Among 8 crystals that contain vanadium, a crystal with a degree of spin polarisation near the Fermi level of 25.76 % ± 3.00 % is sought. Candidates are calculated one by one with PBE+rVV10L in VASP. The crystal structures were relaxed beforehand with PBEsol.

Known mean atomic mass of the candidates:

```
candidate  structure  mean atomic mass (u)
V3Se4           C2/m                 66.96
V3Te4           C2/m                 94.75
TiVO4           Cmmm                 27.13
V3S4            C2/m                 40.15
NbVO4           Cmmm                 34.64
VO2           rutile                 27.65
VWO5            Amm2                 44.97
VPd3          I4/mmm                 92.55
```

For crystals that contain vanadium, earlier results indicate that the degree of spin polarisation near the Fermi level is mostly lower when the mean atomic mass is higher. This is used to select candidates.

NbVO4 is taken first. Result: 82.16 %. The result is too high. VPd3, with a higher mean atomic mass of 92.55 u, follows and gives 26.71 %. With a deviation from 25.76 % inside the tolerance, this crystal is the one sought.